This search covers 10 crystals that contain chlorine. The goal is a bulk modulus of 83 GPa within 1 GPa, and we calculate candidates one at a time using PET-OMAD-S in UPET.

The table below lists the formation energy for each candidate, taken from earlier calculations.

| candidate | structure | formation energy (eV/atom) |
|---|---|---|
| Cs5Br4Cl | I4/m | −1.913 |
| Cs2BrCl | Heusler | −1.933 |
| Cd2AgCCl | Imma | 0.303 |
| Ca2PCl | R-3m | −1.713 |
| K2InAgCl6 | Fm-3m | −1.355 |
| Sn2Pb2P2BrCl | P2/m | −0.379 |
| Cd4P6ICl | C2 | −0.316 |
| Ba4I5Cl3 | Pm | −2.193 |
| RbBa2PCl2 | P-6m2 | −1.687 |
| Ca6SbPCl6 | P4/mmm | −1.978 |

Earlier results for crystals that contain chlorine show that those with a higher formation energy mostly have a higher bulk modulus, which helps choose where to look next.

We start with Ca2PCl, which gives a bulk modulus of 37 GPa. Too low a value calls for a higher formation energy. The candidate Cd2AgCCl, with 0.303 eV/atom, is calculated next and gives 83 GPa. This crystal meets the requirement, which finishes the search after two runs.